For C (diamond), we look for the strain along [001] under uniaxial stress at which the longitudinal speed of sound comes to 18.132 km/s, within 0.020 km/s. Each run is a calculation with PBEsol in Quantum ESPRESSO. Calculations are available only at the following settings: -1, 0, +1 and +2 %.

The first run, at 0 %, gives 18.043 km/s. The result is too low, but one run says nothing about the direction. A second run at +2 % gives 17.823 km/s.

A straight line through the last two runs reaches the target at about -0.8 %. The nearest available setting is -1 %, which gives 18.145 km/s. With this, the target of 18.132 km/s is met within the tolerance, and the search is complete.